Runs with PBEsol in VASP 6.6.1 are used to find the share of Al replaced by B at which AlGaAsN (P3m1) reaches a volume per atom of 16.449 Å³. A deviation of up to 0.200 Å³ is accepted. The settings available for runs are 0, 25, 50, 75 and 100 %, and no others.

The search begins with a run at 75 %, which gives 13.660 Å³. The value is too low. With one point the direction is unclear. At 100 %, the second run gives 12.705 Å³. By a linear estimate, the target lies at about 2 %. The next run is at 0 %, the nearest available setting. It yields 16.485 Å³. The result lies within the tolerance. No further runs are needed.

The table gives each run in the sequence in which it was done.

| share replaced (%) | volume per atom (Å³) |
|---|---|
| 75 | 13.660 |
| 100 | 12.705 |
| 0 | 16.485 |